Out of 12 crystals of four elements, the search looks for one with a shear modulus of 42.6 GPa ± 3.0 GPa. Each candidate is calculated in turn with PET-OMat-S in UPET 0.3.1. Each candidate's volume per atom has already been calculated. The values are given in the table below.

| candidate | structure | volume per atom (Å³) |
|---|---|---|
| TiAlWC | P6_3mc | 13.496 |
| AlIn4Sb4As | Imm2 | 33.760 |
| MgZnCd2S4 | P3m1 | 23.882 |
| Ta2NbCrP4 | Pmn2_1 | 15.234 |
| Be4CdSe4S | Imm2 | 18.861 |
| TiSnSe2S2 | Cm | 24.110 |
| MnCo2Ni4Ru | Pmm2 | 11.496 |
| Y3Sc2InN6 | P3m1 | 13.358 |
| Al3GaSb2As2 | Fmm2 | 26.797 |
| Ti2BiSbO6 | Cm | 14.014 |
| In4SbAsP2 | C2 | 29.603 |
| TiSnP2N6 | Imm2 | 13.575 |

Among crystals of four elements, a larger volume per atom has mostly gone with a lower shear modulus in earlier results, and the search uses this as a guide.

The first calculation, for TiSnP2N6, yields 71.6 GPa. The value is above the target. Next comes a crystal with a larger volume per atom: Be4CdSe4S, at 18.861 Å³. Its result is 40.8 GPa. As the result falls within the tolerance, this crystal is the one the search was for.